### Looking through crystals that contain zirconium for the right mean nearest-neighbour distance

The task is to find which of 12 crystals that contain zirconium has a mean nearest-neighbour distance of 2.17 Å, within 0.04 Å. We shall calculate the mean nearest-neighbour distance with PET-MAD-S 1.6+D3(BJ) in UPET, taking one candidate after another.

For every candidate we already know the mean atomic mass, as shown in the following table.

```
candidate	structure	mean atomic mass (u)
ZrHfSiGeO8	I-4	41.54
ZrSeS	P2/m	67.42
Zr2Hf3S10	C2/m	69.23
ZrHfI8	P2	128.49
ZrTe5	Cmcm	121.54
ZrHfMo4O16	C2/m	41.34
ZrP2H2O6	P-3m1	22.83
ZrTiO4	I-4m2	33.85
NaLaZr2O6	I-42m	44.03
ZrSn3S8	P-3m1	58.65
ZrTiPt2Si2	Pmn2_1	97.57
Zr3Hf2O10	R-3m	52.71
```

For crystals that contain zirconium, earlier results suggest that the mean nearest-neighbour distance is mostly larger where the mean atomic mass is higher. This is our guide in choosing the next candidate.

The first candidate is ZrP2H2O6. Its mean nearest-neighbour distance comes out as 1.52 Å.

We are below the target, so we go to Zr2Hf3S10, whose mean atomic mass is higher at 69.23 u. This gives 2.55 Å.

Fitting a straight line to the last two results, we expect the target near a mean atomic mass of 52.11 u. We try Zr3Hf2O10, the nearest remaining candidate at 52.71 u, and get 2.19 Å.

This is close enough, so this crystal is our answer after three runs.